We ask which of 9 crystals of space group P-3m1 has a mean nearest-neighbour distance of 2.30 Å, within 0.02 Å, and calculate the mean nearest-neighbour distance one candidate at a time with r2SCAN in GPAW. Each candidate comes with a known mean atomic mass, listed below.

```
candidate  mean atomic mass (u)
Sn2PbSe3                  113.6
Rb2PtSi2                   84.4
TiSiO4                     23.3
ZnCd5O6                    60.3
In4CoCu7                   80.3
NaCu4S4                    45.0
Nb4AlRuC2                  65.5
ZnGa2Pt                   100.0
TaNb2CN2                   67.8
```

Among crystals of space group P-3m1, a higher mean atomic mass mostly goes with a larger mean nearest-neighbour distance, according to earlier results. The search uses this to pick the next candidate. For Sn2PbSe3, the first candidate, we obtain a mean nearest-neighbour distance of 3.02 Å. Since the value lies above the target, we choose a lower mean atomic mass and calculate ZnCd5O6 (60.3 u), which gives 2.31 Å. The search therefore ends with this crystal after two runs.